Calculations with optB88-vdW in SIESTA 5.4.2 are used to identify which of 12 crystals that contain cobalt reaches a density of states near the Fermi level of 1.229 states/eV per atom, within 0.040 states/eV per atom. The candidates are treated one at a time.

Earlier calculations provide the mean nearest-neighbour distance of each candidate, as listed below.

| candidate | structure | mean nearest-neighbour distance (Å) |
|---|---|---|
| CoIrSi4 | P4/mmm | 2.38 |
| CoCuSe2 | P-4m2 | 2.44 |
| TiCo | CsCl type | 2.57 |
| CoPtSi4 | P4/mmm | 2.39 |
| ZnCoSe2 | P-4m2 | 2.51 |
| Co3NiSi3Ge | Pm | 2.30 |
| Fe3Co3Ni2 | Pmmm | 2.47 |
| CoRu | R-3m | 2.58 |
| GaCo | CsCl type | 2.50 |
| VCoSi2 | Pmmm | 2.49 |
| HfGaCo | P-62m | 2.57 |
| CoAg3 | Cu3Au type | 2.85 |

In crystals that contain cobalt, as earlier calculations show, a larger mean nearest-neighbour distance mostly coincides with a higher density of states near the Fermi level. The search takes this tendency as its guide.

Beginning with CoAg3, the density of states near the Fermi level is found to be 1.411 states/eV per atom.

The last result lies above the target, which points to a crystal with a smaller mean nearest-neighbour distance. CoRu, at 2.58 Å, produces 1.477 states/eV per atom.

The outcome for CoRu runs against the rule of thumb and takes the value away from the target. Other factors besides the mean nearest-neighbour distance must play a part, and the search continues. With the value above the target, GaCo is chosen for its smaller mean nearest-neighbour distance of 2.50 Å. Its result is 0.663 states/eV per atom.

The result falls short of the target, and the search turns to a larger mean nearest-neighbour distance. The choice is TiCo, at 2.57 Å, which yields 1.206 states/eV per atom.

That matches the target of 1.229 states/eV per atom, so this crystal is the one being looked for.